Tuning the density of states near the Fermi level of YTiGe (P4/nmm) by thickness of a film with (100) faces

Calculations with revPBE in SIESTA were used to determine at which thickness of a film with (100) faces the density of states near the Fermi level of YTiGe (P4/nmm) came to 1.285 states/eV per atom, within 0.007 states/eV per atom. Before these calculations, the structures had been relaxed using PBEsol. Runs were possible at 4, 6, 8 and 10 Å and at no intermediate or further settings.

The search began at 10 Å, which gave 1.270 states/eV per atom. At the outermost setting the value was too low. This left the settings on one side only, and of these 8 Å was taken next. It gave 1.288 states/eV per atom. The search was therefore finished, having reached 1.285 states/eV per atom within the tolerance.